Screening crystals that contain lead for a target volume per atom

Target: a volume per atom of 22.9 Å³, within 1.0 Å³, among 11 crystals that contain lead. Candidates are calculated sequentially with PBE+D3(BJ) in CP2K 2026.2. For all candidates, the mean atomic mass is available in advance:

<table>
<tr><th>candidate</th><th>structure</th><th>mean atomic mass (u)</th></tr>
<tr><td>Li2GePbS4</td><td>I-4</td><td>53</td></tr>
<tr><td>CsPbIF2</td><td>Pmmm</td><td>101</td></tr>
<tr><td>CsPbBr3</td><td>cubic perovskite</td><td>116</td></tr>
<tr><td>Cs2Pb2I3Cl3</td><td>P-4m2</td><td>117</td></tr>
<tr><td>Ba2CaPbO</td><td>P4/mmm</td><td>108</td></tr>
<tr><td>Sr2Ag2PbAs</td><td>P-6m2</td><td>112</td></tr>
<tr><td>SiPbO4</td><td>I4_1md</td><td>50</td></tr>
<tr><td>LiPb</td><td>Fdd2</td><td>107</td></tr>
<tr><td>PbCO4</td><td>I4_1md</td><td>47</td></tr>
<tr><td>AlAgPbAs2</td><td>Pmmm</td><td>98</td></tr>
<tr><td>PbO</td><td>P4/nmm</td><td>112</td></tr>
</table>

Earlier results for crystals that contain lead show that those with a higher mean atomic mass mostly have a larger volume per atom, and this guides the choice of the next candidate.

The search starts with Cs2Pb2I3Cl3. Its volume per atom comes out at 44.3 Å³. Since the value is too high, Li2GePbS4 is tried next because of its lower mean atomic mass of 53 u. Its result is 23.5 Å³. The value is close enough to 22.9 Å³, so this is the crystal required.